The aim is to find the biaxial strain in the (0001) plane at which the density of YSc2In2N5 (R-3m) comes to 6.510 g/cm³, within 0.010 g/cm³. Calculations with PBEsol in VASP are used for this. Only the settings -0.8, 0, +0.8 and +1.6 % are available for runs.

The first run, at 0 %, gives 6.431 g/cm³. The value obtained is too low. Physically, stretching a crystal usually lowers its density. The search accordingly proceeds to -0.8 %, with a result of 6.507 g/cm³. The target is 6.510 g/cm³, and this result falls within the tolerance. The search ends after two runs.